For 13 crystals that contain aluminium, the aim was to find one with a minimum direct gap of 0.5 eV, within 0.1 eV. The minimum direct gap was obtained one candidate at a time, with PBEsol+D3(BJ) in GPAW 26.7.0. Structural relaxation had been carried out beforehand with r2SCAN.

The candidates are listed below together with their mean atomic mass, known from before.

```
candidate,mean atomic mass (u)
Al5SbAs4 (Imm2),56
AlAgO2 (R-3m),42
Al3SbAs2 (Cm),59
Al6AsP5 (Cm),33
Al3GaIn2As3P3 (Cm),58
Al2O3 (C2/m),20
AlInCu2Te4 (I-4),97
AlGaAsP (R3m),51
Al2SeS2 (Imm2),39
Al4GaAs5 (I-4),55
Al2SbAs (R3m),63
ZnAl4CdSe8 (C2),66
AlGaInN3 (P2_1),42
```

For crystals that contain aluminium, a higher mean atomic mass has been found in earlier results to go mostly with a smaller minimum direct gap. The choice was guided by this.

A value of 1.0 eV was obtained for Al3SbAs2, the first candidate.

Too high a result was obtained, and the next candidate, ZnAl4CdSe8, was picked for its higher mean atomic mass of 66 u. Its result is 2.0 eV.

The rule of thumb did not hold for ZnAl4CdSe8: its result lies further from the target. So more than the mean atomic mass counts, and further candidates were calculated. To bring the result down, AlInCu2Te4 was taken next, as its mean atomic mass of 97 u is higher. It gave 0.5 eV.

With this value the target of 0.5 eV is reached within the tolerance, and this crystal was taken as the answer after three runs.